The maximum atomic spin moment of Al4Co2WMo (Pmm2) is to be brought to 0.63 μB, with a tolerance of 0.01 μB, by varying the biaxial strain in the (001) plane. All values are obtained from vdW-DF-cx calculations in SIESTA. Before the values were computed, the structures were relaxed with PBE. Only a limited set of settings is available for the calculations, namely -1, -0.5, 0, +0.5 and +1 %.

A starting value of 0.57 μB is obtained at 0 %. The value falls short of the target, but one run does not show which way to go. A further run at −0.5 % is made, and 0.50 μB is obtained. Drawing a straight line through the two most recent results places the target at about +0.43 %. The calculation is carried out at +0.5 %, the setting closest to this, giving 0.63 μB. The required value, 0.63 μB, is reproduced within the tolerance, and the search is concluded.